Calculations with PBEsol (GPAW) were used to establish which thickness of a film with (111) faces brings the ionisation energy of Cu2O (Pn-3m) to 4.87 eV, with a tolerance of 0.01 eV. At 4.9, 7.3, 9.8 and 12.2 Å, and at no other setting, runs could be performed.

The first run, at 4.9 Å, gives 5.22 eV.

Here the opening run sat at a limit of the range and came out too high. The search therefore turns to the remaining side, where 9.8 Å gives 4.85 eV.

The target lies between the results at 4.9 Å and 9.8 Å, so the next run is at 7.3 Å, between the two, and gives 4.87 eV.

The result meets the target of 4.87 eV within the tolerance, which ends the search.